Using PET-OMAD-S in UPET 0.3.1, we look for the biaxial strain in the (0001) plane at which Al6P5N (P31m) reaches a density of 2.54 g/cm³, allowing 0.01 g/cm³ either way. Only a fixed set of settings is available for runs, namely -1.2, 0, +1.2 and +2.4 %.

At 0 %, the first calculation gives 2.50 g/cm³. Running -1.2 % next gives 2.54 g/cm³. The choice of side comes from the fact that stretching a crystal usually lowers its density, and the value before it was too low. That lands within the tolerance, so we are done after two runs.